**Search over pressure for a set density in HfMoN2 (P-6m2)**

This entry looks for the pressure at which HfMoN2 (P-6m2) has a density of 11.83 g/cm³, within 0.02 g/cm³. The runs use r2SCAN in VASP. Calculations can be run at 0, 4, 8 and 12 GPa and at no other settings.

Starting at 0 GPa gives a value of 11.38 g/cm³. The value so far is too low. It is known that pressure raises the density. The next setting is therefore 8 GPa. It gives 11.68 g/cm³.

The next setting comes from a straight line through the last two runs, which gives about 12.0 GPa. The nearest available choice is 12 GPa. The run there gives 11.82 g/cm³. This lies close enough to the target of 11.83 g/cm³. The search stops after three runs.